**The shear modulus of crystals that contain iron compared with a target value**

A crystal with a shear modulus of 39.72 GPa, to within 2.00 GPa, is to be found among 12 crystals that contain iron. Each candidate is calculated in turn with PBE in GPAW 26.7.0. For each candidate, the formation energy had already been calculated. These values are collected in the table below.

| candidate | formation energy (eV/atom) |
|---|---|
| GaFe3 (Cu3Au type) | −0.13 |
| AlFe2W (Heusler) | −0.20 |
| Fe3Sn (Fm-3m) | 0.08 |
| FeSi2 (P4/mmm) | −0.36 |
| TaFe3 (Fm-3m) | −0.11 |
| Al3FeCo4 (Im-3m) | −0.45 |
| FeCu3 (Cu3Au type) | 0.22 |
| Fe3Sb (Cu3Au type) | 0.12 |
| FeSe2 (Pnnm) | −0.36 |
| Fe4C (Pm-3m) | 0.12 |
| FeNi3 (Cu3Au type) | −0.09 |
| TiFeP (half-Heusler) | −0.69 |

A trend known from earlier results for crystals that contain iron was used: a higher formation energy mostly goes with a lower shear modulus.

First, Al3FeCo4 is calculated, giving a shear modulus of 85.27 GPa. A crystal with a higher formation energy is required, as the last value is too high. Fe3Sn, whose formation energy is 0.08 eV/atom, yields 39.15 GPa. The target 39.72 GPa is thereby met, so this crystal was taken as the one looked for.